Calculations with PBE in VASP determine the pressure at which CoNiMo2P2 (P-62m) has a lattice parameter a of 5.7669 Å, to within 0.0020 Å. The available settings are limited to 0, 1.5, 3, 4.5 and 6 GPa.

The first run, at 0 GPa, gives 5.8080 Å. The result so far is too high, and pressure usually shortens the lattice parameters. This points to 3 GPa, which gives 5.7871 Å. The last two runs, joined by a straight line, put the target near 5.9 GPa. The run at 6 GPa, the closest setting available, gives 5.7673 Å. The target is 5.7669 Å, and this result is within tolerance. The search ends after three runs.